**The biaxial strain in the (0001) plane that brings Te (P3_121) to a chosen volume per atom**

At what biaxial strain in the (0001) plane does the volume per atom of Te (P3_121) reach 32.174 Å³, within 0.040 Å³? Calculations with PBE+D3(BJ) in Quantum ESPRESSO answer the question. The calculations could be run only at -0.75, 0, +0.75 and +1.5 %.

The first run, at 0 %, gives 31.903 Å³. A known effect guides the next step: stretching a crystal usually gives it more volume. The value so far is too low. So the search moves to +0.75 %. That run gives 32.193 Å³. This result is close enough to the target of 32.174 Å³. The search is over after two runs. Between the runs, an interpolation puts exactly 32.174 Å³ at about +0.701 %.